Goal: find the biaxial strain in its plane at which BiSbSe3 (single layer) has a band gap of 0.70 eV (±0.02 eV). All runs used PBEsol in VASP. Runs are only available at -2, -1, 0, +1 and +2 %.

The first run, at 0 %, gives 0.61 eV.

Too low. With one point the direction is unclear, so a second run at -1 % gives 0.69 eV.

That is close enough, so the search stops after two runs.